## Searching crystals of space group Cmmm for a given maximum zone-centre phonon frequency without LO shift

Among 9 crystals of space group Cmmm we look for a crystal whose maximum zone-centre phonon frequency without LO shift is 883.7 cm⁻¹ to within 20.0 cm⁻¹. Each candidate is calculated separately with PET-OMat-S, using UPET 0.3.1.

For each candidate, the table lists the mean nearest-neighbour distance obtained in earlier calculations.

```
candidate   mean nearest-neighbour distance (Å)
WMoSi4                                   2.6067
TiMo                                     2.6616
Fe2Co3Pt                                 2.4438
Al2AgAu                                  2.6980
SrCu2O3                                  2.0282
Al3PtRu2                                 2.5852
Al4NiCuIr2                               2.5511
Mg3FeB8                                  1.9567
HfTi2WO8                                 2.0019
```

For crystals of space group Cmmm, earlier results suggest that a larger mean nearest-neighbour distance usually comes with a lower maximum zone-centre phonon frequency without LO shift, so the choice follows that trend.

We start with WMoSi4, which gives 427.2 cm⁻¹. The value is too low. Moving to a smaller mean nearest-neighbour distance, we calculate HfTi2WO8, whose mean nearest-neighbour distance is 2.0019 Å, and obtain 732.9 cm⁻¹. A candidate with a smaller mean nearest-neighbour distance should bring the value up. The next one is Mg3FeB8, whose mean nearest-neighbour distance is 1.9567 Å, and it gives 875.5 cm⁻¹. The search ends here after three runs: this crystal meets the target.